# Identifying one of the crystals of space group Fd-3m with a specified band gap

Target for this search: a band gap of 3.4 eV, within 0.1 eV, among 8 crystals of space group Fd-3m. The candidates are calculated one by one with r2SCAN+D3(BJ) in VASP 6.6.1. For each candidate, the mean nearest-neighbour distance is available from earlier work and is summarised here.

<table>
<tr><th>candidate</th><th>mean nearest-neighbour distance (Å)</th></tr>
<tr><td>Sb2O3</td><td>1.9873</td></tr>
<tr><td>P2O3</td><td>1.6512</td></tr>
<tr><td>MoO2</td><td>2.0398</td></tr>
<tr><td>Si3N4</td><td>1.7970</td></tr>
<tr><td>In2Ge2O7</td><td>1.9439</td></tr>
<tr><td>SnS2</td><td>2.5681</td></tr>
<tr><td>Bi2O3</td><td>2.1167</td></tr>
<tr><td>As2O3</td><td>1.8052</td></tr>
</table>

The choice is guided by a trend seen in earlier results for crystals of space group Fd-3m: where the mean nearest-neighbour distance is larger, the band gap is mostly smaller. The first calculation, for P2O3, yielded 4.6 eV. The result exceeds the target. The next candidate is therefore As2O3, whose mean nearest-neighbour distance is larger at 1.8052 Å. Its result was 4.5 eV. Too high. Following the rule of thumb, Sb2O3 was chosen next for its larger mean nearest-neighbour distance of 1.9873 Å, and it gave 3.4 eV. This identifies the crystal in question, and no further candidates were examined.